Control of volume per atom in BP (zinc blende) by strain along [111] under uniaxial stress

This section searches for the strain along [111] under uniaxial stress that gives BP (zinc blende) a volume per atom of 12.06 Å³, with a tolerance of 0.01 Å³. All runs use GFN1-xTB, as implemented in tblite 0.8.0. Calculations are available only at -1, 0, +1 and +2 %.

We start at +2 %, which gives 12.15 Å³. Given that stretching a crystal usually gives it more volume and that the present value is too high, the next run uses +1 %. Its result is 12.06 Å³. With this result inside the tolerance, the search is complete after two runs.